For W2Si3Ge (Amm2), the strain along [100] under uniaxial stress is sought at which the uniaxial stress equals -5.514 GPa within 1.000 GPa. The search uses PBEsol as implemented in GPAW 26.7.0. The available runs are restricted to -2.4, -1.2, +1.2 and +2.4 %.

The first run, at +2.4 %, gives 9.923 GPa. It is known that more stretching needs more tensile stress. With the present value too high, the search therefore moves to -1.2 %, which returns -5.631 GPa. The target is reached to within tolerance, and the search ends.